# Searching crystals that contain manganese for a wanted volume per atom

Among 15 crystals that contain manganese, I searched for one with a volume per atom of 23.69 Å³, to within 0.60 Å³, calculating candidates one by one with PBE in VASP 6.6.1. Each candidate is listed with its mean atomic mass, known beforehand.

```
candidate    structure  mean atomic mass (u)
Mn4HgPt         Pmc2_1                   103
Mn2BiSb           Amm2                   110
Sm3Mn2SiGe        Pbcm                    95
Sm12Mn6Hg         Im-3                   123
MnFeP             Pnma                    47
MnFe2Ni3Pd2       Pmm2                    69
Nd22MnOs7        Fm-3m                   152
MnFePd2         P4/mmm                    81
Nb2MnSi6          C222                    45
Y2MnNiO6         P-6m2                    39
MnRuP2          Pmc2_1                    54
Pr6Mn23Bi        Fm-3m                    77
Tm3Mn2C6        P6_3/m                    63
Lu2MnIn8        P4/mmm                   120
NaMn2InTe4       I-42m                    95
```

Among crystals that contain manganese, a higher mean atomic mass has mostly gone with a larger volume per atom in earlier results, so I let that guide which candidate to try.

The first candidate is Nb2MnSi6, and its volume per atom comes out as 13.79 Å³. The result is too low. Next is Sm3Mn2SiGe, whose mean atomic mass is higher at 95 u, and it gives 21.47 Å³. Going by a straight line through the last two results, the target lies near a mean atomic mass of 109 u. The closest remaining candidate is Mn2BiSb, at 110 u, which gives 20.47 Å³. Against the rule of thumb, Mn2BiSb takes the value further from the target. So the mean atomic mass is not the only factor, and the search continues. To bring the value up I go to a higher mean atomic mass: Sm12Mn6Hg at 123 u gives 25.62 Å³. Drawing a straight line through the two most recent results, the target corresponds to a mean atomic mass of roughly 118 u. Of the candidates left, Lu2MnIn8 (120 u) is nearest, and its result is 23.93 Å³. The result is close enough to 23.69 Å³, which makes this the crystal I was after.